Calculations with PBE in VASP 6.6.1 serve to determine the biaxial strain in the (100) plane at which Cd2SeS (C2/m) reaches a strain normal to the plane of −0.59 %, within 0.10 %. Calculations can be carried out only at the following settings: -1.5, -0.75, +0.75 and +1.5 %.

A first run at −1.5 % yields 1.15 %. At this stage the value is too high. Given that a crystal that is stretched in a plane usually gets thinner across it, −0.75 % is the setting to try next, and it gives 0.57 %. Drawing a straight line through the last two results points to about +0.75 %. At +0.75 %, the nearest setting available, the result is −0.56 %. This meets the target of −0.59 % within the tolerance, and no further runs are needed after three runs.